The task: find, among 10 crystals that contain aluminium, a crystal whose estimated Vickers hardness is 5.6 GPa within 0.4 GPa. We run PET-MAD-S 1.6 in UPET 0.3.1, one candidate at a time.

Here is the mean nearest-neighbour distance of each candidate, as found in earlier calculations.

| candidate | mean nearest-neighbour distance (Å) |
|---|---|
| AlIn5P6 (P-4m2) | 2.51 |
| Al4As3P (P-43m) | 2.42 |
| Al2GaSb2As (Cm) | 2.54 |
| AlGa7Sb4As4 (Pm) | 2.52 |
| Al2In8SbAs3P6 (Pm) | 2.54 |
| AlB2N3 (I-4m2) | 1.65 |
| Al2BSbP2 (P3m1) | 2.22 |
| Al3GaIn2N6 (Cm) | 1.94 |
| Al7GaP4N4 (P1) | 2.03 |
| Al4SbAs2P (P3m1) | 2.46 |

Among crystals that contain aluminium, a larger mean nearest-neighbour distance has mostly gone with a lower estimated Vickers hardness in earlier results. That guides which candidate we try. We start with AlB2N3: 34.7 GPa. Since that is too high, we choose Al2GaSb2As, with a larger mean nearest-neighbour distance of 2.54 Å, and obtain 4.8 GPa. Drawing a line through the last two points, the target sits near a mean nearest-neighbour distance of 2.52 Å. AlGa7Sb4As4 comes closest with 2.52 Å and gives 5.3 GPa. So this crystal is the one we were looking for.